The aim is to find the pressure that brings the shortest interatomic distance of Al2O3 (corundum) to 1.797 Å, within 0.002 Å. Each run is an LDA calculation in the unnamed plane-wave code. For reference, the available settings are -1, 0, 15 and 22.5 GPa, and no others.

At 0 GPa, the first calculation yields 1.844 Å.

The current value is too high. From physics, pressure usually brings the atoms closer together, so the search steps to 22.5 GPa. This gives 1.798 Å. The value is now close enough to 1.797 Å, and the search ends after two runs.